Which of 8 crystals that contain aluminium had a band gap of 1.8 eV, to within 0.1 eV, was determined by calculating one candidate at a time with MN15 in VASP 6.6.1. Structural relaxation had been carried out earlier with a different method, r2SCAN.

The candidates and their known values of mean atomic mass were as follows.

| candidate | structure | mean atomic mass (u) |
|---|---|---|
| GaAlN2 | I-42d | 31.2 |
| AlGaIn4P6 | P3m1 | 61.8 |
| GaAlN2 | P3m1 | 31.2 |
| AlGaIn4N6 | P3m1 | 53.3 |
| GaAlN2 | P-4m2 | 31.2 |
| AlGaIn4As6 | P3m1 | 83.8 |
| Al5SbAs4 | Imm2 | 55.6 |
| Zn2AlCuS4 | I-42m | 43.7 |

The choice of candidates followed earlier results for crystals that contain aluminium, in which a higher mean atomic mass mostly came with a smaller band gap. AlGaIn4P6 was calculated first and gave 3.0 eV. The result exceeded the target, and AlGaIn4As6, whose mean atomic mass was 83.8 u, was chosen for its higher mean atomic mass. It gave 1.8 eV. This was the crystal that had been looked for, and the search ended.